## A target density among crystals that contain cobalt

Which of 11 crystals that contain cobalt has a density of 6.998 g/cm³, within 0.100 g/cm³? We answer this one candidate at a time. Each calculation uses PET-OMat-S in UPET 0.3.1. The following table shows the mean atomic mass for each candidate. These values are known in advance.

| candidate | structure | mean atomic mass (u) |
|---|---|---|
| FeCoNi | I4mm | 57.8 |
| AlCo3C | Pm-3m | 43.2 |
| Fe2CoNi5 | P4/mmm | 58.0 |
| TiAlCoIr | Pmmm | 81.5 |
| CeYCo6B4 | P6/mmm | 52.2 |
| Co3NiSiGe | Pm | 56.0 |
| FeCoNi2 | I-4m2 | 58.0 |
| Fe3Co3Ni2 | Pmmm | 57.7 |
| MnCoSi | P6_3/mmc | 47.3 |
| Co5Ni3SiGe3 | P3m1 | 59.7 |
| Co2Ag3PdSn2 | Pm | 98.2 |

We limit the rule to crystals that contain cobalt. For these, earlier results show that a higher mean atomic mass mostly means a higher density. The next candidate is chosen accordingly.

The search begins with CeYCo6B4. It gives 7.907 g/cm³. The result lies above the target. So we move to a lower mean atomic mass. AlCo3C, with 43.2 u, gives 6.969 g/cm³. That is the crystal we wanted. The search took two runs.